The aim is to find which of 10 crystals of space group P-4m2 has a transverse speed of sound of 2.3 km/s, within 0.1 km/s. The transverse speed of sound is calculated for one candidate at a time, with PET-OMat-S in UPET. For all candidates, the mean atomic mass is known in advance. It is listed in the following table.

```
candidate   mean atomic mass (u)
FeNi3Pt4                  126.53
Li12CrMoN8                 15.60
NiPd2IrGe2                101.50
LiAgPbN2                   70.00
Zr2SiGeS2                  57.88
LaPr3Mg8                   63.01
InAlN2                     42.45
WSnS4                      71.80
ZnBeS2                     34.63
HfVRu2O8                   46.63
```

Earlier results for crystals of space group P-4m2 show that those with a higher mean atomic mass mostly have a lower transverse speed of sound. This guides the choice of candidates. Beginning with InAlN2, the calculated transverse speed of sound is 3.9 km/s. Since the result is too high, WSnS4 is chosen next for its higher mean atomic mass of 71.80 u. It yields 2.3 km/s. This value is within the tolerance. The search thus ends after two runs with this crystal.